For CoCu5Sn2 (Pmm2), find the pressure at which the density comes to 9.327 g/cm³ within 0.030 g/cm³. Each run is a calculation with PBE in VASP 6.6.1. Results can be obtained for 0, 2.5, 5 and 10 GPa, and for no other settings.

At 0 GPa, the first run gives 8.965 g/cm³.

So far the result is too low, and pressure raises the density. This points to 5 GPa as the next setting. It gives 9.316 g/cm³. The search therefore ends here, after two runs, with a result close enough to 9.327 g/cm³.